The task is to find the share of Cd replaced by Zn at which LiCdAs (half-Heusler) has a density of 4.97 g/cm³. A deviation of 0.02 g/cm³ is allowed. Each run is a calculation with PBE, done in VASP 6.6.1. A calculation is possible at 0, 25, 50, 75 and 100 %, but at no other setting.

The first setting is 0 %. The value there is 5.06 g/cm³. Since the first run sits at the end of the range and gives a value that is too high, only one direction is open. We try 25 %. This gives 4.97 g/cm³. This value is close enough to the target of 4.97 g/cm³. The search stops here.